Tuning the volume per atom of Al3Pt2 (P-3m1) by biaxial strain in the (0001) plane

For Al3Pt2 (P-3m1), we need the biaxial strain in the (0001) plane at which its volume per atom comes to 15.90 Å³ within 0.02 Å³. We find it with MEAM runs in LAMMPS. Only the settings -2.4, -1.6, -0.8 and 0 % are available for runs.

A first run at 0 % returns 16.23 Å³. The value so far is too high. Since stretching a crystal usually gives it more volume, the next run uses -0.8 %, which gives 16.07 Å³. A straight line through the last two runs reaches the target at about -1.65 %. The nearest available setting is -1.6 %, which gives 15.91 Å³. Since this falls within the tolerance, no further run is needed.